Among 11 crystals of three elements, one with a band gap of 1.794 eV, within 0.050 eV, was to be found. Candidates were calculated one at a time with r2SCAN+rVV10 in the unnamed code. All structures used here had first been relaxed with HSE06.

Known values of the mean atomic mass for all candidates are listed below.

| candidate | structure | mean atomic mass (u) |
|---|---|---|
| Lu2NiO4 | I4/mmm | 67.52 |
| NiMoO4 | Cmcm | 36.44 |
| La2NiO4 | I4/mmm | 57.22 |
| SnPb6Te7 | R-3m | 161.08 |
| BiFeO3 | R3c | 62.56 |
| CoAs2O6 | P-31m | 33.86 |
| NiWO4 | P2/c | 51.09 |
| Y2NiO4 | I4/mmm | 42.93 |
| Ga2GeTe | I-42d | 84.92 |
| SnPb6Se7 | R-3m | 136.76 |
| SnPb3O6 | R-3 | 83.63 |

Earlier results for crystals of three elements show that those with a higher mean atomic mass mostly have a smaller band gap, and this was used to guide the choice of candidates.

First, Lu2NiO4 was calculated, with a result of 1.360 eV. Too low, so the search moved to a lower mean atomic mass, choosing NiMoO4 at 36.44 u. It gave 2.363 eV. By a linear estimate through the last two results, the target lies at a mean atomic mass of about 54.07 u. Among the remaining candidates, NiWO4 is closest, at 51.09 u, and gave 1.804 eV. With this value the target of 1.794 eV is reached within the tolerance, and this crystal was taken as the answer after three runs.